The task is to find, among 9 crystals of space group C2, a crystal whose band gap is 3.9 eV within 0.2 eV. Calculations with PBE in GPAW 26.7.0 treat one candidate after another. The geometries come from an earlier relaxation with PBEsol. Each candidate's mean atomic mass is already available, as listed here.

| candidate | mean atomic mass (u) |
|---|---|
| SiGe3O8 | 31.2 |
| ZrHf2TiNb2N6 | 63.8 |
| Li2TaNbO6 | 38.4 |
| Al3In2As5 | 68.5 |
| Si3CO8 | 18.7 |
| Zr2HfTiS6O2 | 52.8 |
| Si3SnO8 | 27.6 |
| HfNiSi2Ge2 | 73.1 |
| Hf2Se3S | 104.3 |

Previous work on crystals of space group C2 shows that their mean atomic masses and band gaps mostly move in opposite directions, which guides the selection.

The calculation for Al3In2As5, the first candidate, gives 1.0 eV. Too low. The next candidate should have a lower mean atomic mass, so we take SiGe3O8 (31.2 u). Its result is 3.8 eV. The search stops here, since this crystal meets the requirement. It took two runs.